A crystal among crystals of space group Cmmm with the target formation energy

My goal was to find, among 9 crystals of space group Cmmm, one whose formation energy comes to -1.090 eV/atom within 0.060 eV/atom. I ran PBEsol calculations in VASP for one candidate at a time.

I already had the mean atomic mass for all of them:

```
candidate      mean atomic mass (u)
TiW2MoSi8                        61
Mg5ZnSe6                         55
Co3Pd                            71
Ti2Al2CoNiRh2                    59
ZrTi2TaSi4                       60
In4Sb3As                        112
BaCaZr2O6                        46
Li3SbTe4                         82
TaMnSe2O2                        71
```

The choice was guided by earlier results on crystals of space group Cmmm: those with a higher mean atomic mass mostly also have a higher formation energy.

The first candidate was TiW2MoSi8. Its formation energy is -0.519 eV/atom. The result exceeded the target, and a candidate with a lower mean atomic mass was chosen, BaCaZr2O6 at 46 u. This gave -3.331 eV/atom. Following a straight line through the last two results, the target lies at a mean atomic mass of about 58 u. The nearest crystal left is Ti2Al2CoNiRh2 (59 u), and its result was -0.714 eV/atom. A linear estimate from the two latest results gives a mean atomic mass near 57 u. I picked Mg5ZnSe6, whose mean atomic mass of 55 u is closest, and found -1.114 eV/atom. That makes this the crystal I was after, matching -1.090 eV/atom closely enough.